## Finding the share of Mg replaced by Ba for a set lattice parameter a in MgO (rock salt)

Here, rigid-ion Morse calculations in LAMMPS locate the share of Mg replaced by Ba that gives MgO (rock salt) a lattice parameter a of 5.477 Å to within 0.060 Å. Only the settings 0, 25, 50, 75 and 100 % are available for this search.

A first run at 0 % returns 4.240 Å. The first result, from a setting at the end of the range, lies below the target. The remaining settings all lie on one side, and the search picks 25 % from them. This run returns 4.740 Å. The direction is right, the step too small. The next run, at 50 %, gives 5.087 Å.

A straight line through the last two runs reaches the target at about 78 %. The nearest available setting is 75 %, and it gives 5.327 Å. The last two runs, joined by a straight line, point to about 91 %. The search takes 100 %, the nearest available, and obtains 5.501 Å. This result is close enough to 5.477 Å, and the search ends after five runs.